**A target band gap among crystals of three elements**

Which of 10 crystals of three elements has a band gap of 3.8 eV, within 0.1 eV? The band gap is calculated with PBEsol in ABINIT, one candidate at a time. The crystal structures were relaxed beforehand with PBE.

Already available for each candidate is its mean atomic mass, as follows.

```
candidate  structure  mean atomic mass (u)
Zn4PbS5        I-4m2                    63
HfTiC2        P4/mmm                    63
Ti3Bi4O12       C2/m                    62
PtIrMo6         Pm-3                   120
SiSn3C4        P-43m                    54
ZnSnTe2       P4/mmm                   110
Zn3CdS4         P3m1                    55
GaInAs2          R3m                    84
Li2ZrO3         C2/c                    26
NaYSe2          R-3m                    67
```

Within crystals of three elements, mean atomic mass and band gap mostly move in opposite directions in earlier results, with a higher mean atomic mass giving a smaller band gap. This guides which candidate comes next.

Calculated first, Zn4PbS5 gives a band gap of 1.2 eV. Since the value is too low, Li2ZrO3 follows, with its lower mean atomic mass of 26 u. The result is 3.9 eV. Li2ZrO3 gives 3.9 eV, close enough to 3.8 eV, after two runs in all.